Finding the biaxial strain in the (001) plane that gives W3MoSi7Ge (Cm) the wanted volume per atom

This search looks for the biaxial strain in the (001) plane at which the volume per atom of W3MoSi7Ge (Cm) hits 13.75 Å³ to within 0.04 Å³, using PET-MAD-S 1.6 as implemented in UPET. Runs are possible only at -1.2, 0, +1.2 and +2.4 %.

Our first setting is 0 %. It gives 13.53 Å³. Our last value was too low, and since stretching a crystal usually gives it more volume, we know where to look next. The run at +1.2 % gives 13.77 Å³.

The result lies within the tolerance, and we stop the search at this point. For exactly 13.75 Å³, interpolation between the runs gives about +1.10 %.